Finding the right pressure for a target volume per atom in B6AsN5 (Cm)

For B6AsN5 (Cm), I searched for the pressure that sets its volume per atom to 7.01 Å³, within 0.01 Å³, using r2SCAN in VASP. Only the following settings could be computed: 0, 4, 8 and 12 GPa.

I began with 0 GPa, which gives 7.11 Å³. So far the value was too high. It is well established that pressure lowers the volume per atom, so the next setting to try was 8 GPa, and it gave 6.93 Å³. Drawing a straight line through the last two results, I expect the target near 4.4 GPa. I ran the closest available setting, 4 GPa, and got 7.01 Å³. This falls within the tolerance, and I stopped there.